Which of 12 crystals of four elements has a band gap of 0.722 eV, within 0.100 eV? The band gap is calculated with RPBE in PySCF 2.15.1, one candidate at a time. The geometries used here were relaxed with PBE in an earlier step.

The table lists the known mean atomic mass of each candidate.

```
candidate   structure  mean atomic mass (u)
BaCaRu2O6       Fm-3m                 47.55
CsGeI2Br         Pmmm                107.85
LaYAl2O6       P4/mmm                 37.78
YAlInN3          P3m1                 45.45
BaZr2PbO6        Amm2                 62.30
CdHg5Se3S3         Pm                120.70
Cd2BiAsTe6       P31m                127.43
CsGeI2Br         Fmmm                107.85
ScAlGa2O6          R3                 30.74
EuCd2SbAs        P3m1                114.69
Ag6BiSbSe6         R3                103.70
Ba2ZrTiO6      P4/mmm                 50.97
```

For crystals of four elements, earlier results show mean atomic mass and band gap mostly moving in opposite directions. A higher mean atomic mass therefore points to a smaller band gap.

For YAlInN3, the first candidate, the band gap comes out as 1.627 eV. The value exceeds the target, which points to a higher mean atomic mass. Ba2ZrTiO6, with 50.97 u, gives 2.178 eV. Contrary to the rule, the result for Ba2ZrTiO6 is further from the target. Other factors besides the mean atomic mass play a part, and the search proceeds. Since the result lies above the target, Ag6BiSbSe6 comes next, with a higher mean atomic mass of 103.70 u. Its value is 0.745 eV. This crystal is the one sought, and the search ends.